**A search over crystals that contain magnesium for a chosen value of band gap**

Which of 12 crystals that contain magnesium has a band gap of 3.351 eV, to within 0.200 eV? We calculate the band gap with LAK in VASP, one candidate at a time. Before these calculations, the structures were relaxed with a different method, r2SCAN. For every candidate the mean atomic mass is known beforehand, and we list it below.

\begin{tabular}{lrr}
\hline
candidate & structure & mean atomic mass (u) \\
\hline
Mg3ZnO4 & Pm-3m & 25.29 \\
MgHg3S4 & Pm & 94.29 \\
MgCd2Te2S & Imm2 & 89.40 \\
NaMgP & P6\_3mc & 26.09 \\
Mg2ZnCdSe4 & P4/mmm & 67.79 \\
MgZnCl4 & Pc & 38.58 \\
Mg2Zn3O5 & Imm2 & 32.47 \\
Mg2Cd2Te3Se & Cm & 91.90 \\
Mg3Si2GeSb6 & P31m & 77.69 \\
ScAlMgO4 & R3m & 22.89 \\
MgSiAs2 & I-42d & 50.56 \\
SrMg3 & P6\_3/mmc & 40.13 \\
\hline
\end{tabular}

We let earlier results for crystals that contain magnesium guide the choice. In those, a higher mean atomic mass mostly came with a smaller band gap.

Starting with MgSiAs2, we obtain 1.813 eV. We fall short of the target, so the next candidate is NaMgP, with a lower mean atomic mass of 26.09 u. Its result is 1.717 eV. For NaMgP, the result went the wrong way despite the rule of thumb. Clearly the mean atomic mass does not decide everything, and the search goes on. We fall short of the target, so the next candidate is ScAlMgO4, with a lower mean atomic mass of 22.89 u. Its result is 5.215 eV. This is too high, so we turn to a crystal with a higher mean atomic mass: Mg3ZnO4, whose mean atomic mass is 25.29 u. It gives 3.346 eV. The search is finished, since this crystal comes close enough to 3.351 eV. It took four runs.